Which of 14 crystals that contain oxygen has a mean nearest-neighbour distance of 2.021 Å, within 0.020 Å? The mean nearest-neighbour distance is calculated with SevenNet-0 in SevenNet, one candidate at a time. We already have the mean atomic mass for all candidates, as listed here.

| candidate | mean atomic mass (u) |
|---|---|
| HfSiO4 (I4_1/amd) | 45.10 |
| SiGeO4 (P2) | 27.45 |
| ScAl2RuO6 (R3) | 29.60 |
| BaSrZrTiO6 (I-4) | 46.00 |
| CaTiCuO4 (I4mm) | 30.78 |
| Ta2O5 (Pbam) | 63.13 |
| Zr3HfO8 (I-42m) | 48.35 |
| MgZn2CdO4 (I-42m) | 41.43 |
| Al3InO6 (Pc) | 29.18 |
| Sr2In2O5 (Ima2) | 53.88 |
| Al4SiO8 (C2/m) | 20.31 |
| KLaTiNbO6 (F-43m) | 41.48 |
| NaLuO2 (I4_1/amd) | 57.49 |
| BaSrZr2O6 (Amm2) | 50.34 |

Among crystals that contain oxygen, a higher mean atomic mass has mostly gone with a larger mean nearest-neighbour distance in earlier results. The search uses this to pick candidates. First calculated: KLaTiNbO6, giving 2.154 Å. Above the target. Next is ScAl2RuO6, with a mean atomic mass of 29.60 u, which is lower. The calculation gives 1.928 Å. From the last two results, a straight line meets the target at a mean atomic mass of roughly 34.49 u. Among those left, CaTiCuO4 is nearest with 30.78 u, and its result is 1.995 Å. Below the target. Next is MgZn2CdO4, with a mean atomic mass of 41.43 u, which is higher. The calculation gives 2.027 Å. Since this lies within the tolerance, the search ends with this crystal.